Using MACE-MPA-0 in MACE 0.3.16, we determine the pressure at which BPO4 (I-4) attains a mean nearest-neighbour distance of 1.4778 Å, to within 0.0009 Å. We compute this quantity only at 0, 4, 8 and 16 GPa.

The first run, at 0 GPa, gives 1.4830 Å. Because pressure usually brings the atoms closer together and the present value is too high, we choose 8 GPa as the next setting. It gives 1.4732 Å. The straight line through the two most recent points crosses the target at roughly 4.2 GPa. Running at 4 GPa, as close as the settings allow, gives 1.4777 Å. The result meets the tolerance, and no further runs are needed.